The strain along [0001] under uniaxial stress at which Li2HfWO6 (R3) reaches a given minimum direct gap

Search for the strain along [0001] under uniaxial stress that brings the minimum direct gap of Li2HfWO6 (R3) to 4.836 eV, within 0.008 eV. The values are calculated with HSE06@PBE in GPAW 26.7.0. The geometries come from an earlier relaxation with PBE. Only the following settings are available: 0, +1.2, +2.4 and +3.6 %.

The search begins at 0 %, with a result of 4.942 eV.
The first run used a setting at one end of the range. Its result was too high. Only settings on one side remain. The next run uses +2.4 % and gives 4.857 eV.
The step was in the right direction. It was too small. At +3.6 % the value is 4.817 eV.
The target of 4.836 eV sits between two neighbouring settings, +2.4 % and +3.6 %. Neither result is within the tolerance. The best available choice is +3.6 %, which gives 4.817 eV. A linear estimate places the target at about +3.0 %.